Search among crystals that contain selenium for a wanted Young's modulus

The aim is to identify, among 13 crystals that contain selenium, one with a Young's modulus of 56.2 GPa (within 1.0 GPa), calculating candidates one after another with SevenNet-l3i5+D3(BJ) in SevenNet. From earlier calculations, the volume per atom is already known for every candidate. These values are collected below.

```
candidate           volume per atom (Å³)
Al2GaIn3Se4S2 (Cm)                  26.0
Zr2HfSe6 (C2/m)                     24.7
Ga4TeSe3 (P3m1)                     26.2
ZnCu2SnSeS3 (C2)                    20.3
WMoSe2S2 (P-6m2)                    18.5
InCdAgSe3 (Cm)                      28.1
BiSb3Te4SeS (Cm)                    29.5
Cd7HgSe2S6 (Cm)                     26.2
ZnSnSe2 (R3m)                       26.8
MgHgTeSe (R3m)                      31.0
Bi8Se9 (R-3m)                       28.9
Mg5Zn3TeSeS6 (Cm)                   22.8
BiSbSe3 (R3m)                       27.0
```

Since, for crystals that contain selenium, a larger volume per atom has mostly been found together with a lower Young's modulus, this trend served as a guide for the choice. The first candidate is Ga4TeSe3, with a calculated Young's modulus of 30.4 GPa. Below target. Next is WMoSe2S2, chosen for its smaller volume per atom (18.5 Å³), with the result 62.0 GPa. Next, ZnCu2SnSeS3 is chosen, since its volume per atom of 20.3 Å³ lies nearest to 19.9 Å³, where a straight line through the last two results meets the target. It gives 56.4 GPa. The search thus ends with this crystal, which meets the target within the tolerance.